## Which biaxial strain in the (0001) plane gives YAl3 (P6_3/mmc) the volume per atom we want?

We want to know at which biaxial strain in the (0001) plane the volume per atom of YAl3 (P6_3/mmc) comes to 18.80 Å³, allowing 0.05 Å³ either way. r2SCAN calculations in VASP will tell us. The available runs cover -3.6, -2.4, -1.2 and 0 %, and no other settings.

Our first run is at 0 %. The result is 19.57 Å³. The current value is too high. We know that stretching a crystal usually gives it more volume. That points to -1.2 % as the next setting, and it gives 19.18 Å³. Drawing a straight line through the last two results, we expect the target at about -2.4 %. We run at the closest available setting, -2.4 %, and get 18.81 Å³. That is close enough to the target of 18.80 Å³, and we stop after three runs.